At which biaxial strain in the (0001) plane does the mean nearest-neighbour distance of Mg2ZnO3 (P-3m1) reach 2.103 Å, within 0.003 Å? This is answered with MACE-MPA-0 calculations in MACE. The available settings are limited to -2.4, -1.2, 0, +1.2 and +2.4 %.

Starting at 0 %, the calculation gives 2.130 Å.
Stretching a crystal usually moves its atoms apart. With the value too high, the next run uses −1.2 % and gives 2.116 Å.
A straight line through the last two runs reaches the target at about −2.3 %. The nearest available setting, −2.4 %, gives 2.103 Å.
The result lies within tolerance. Total: three runs.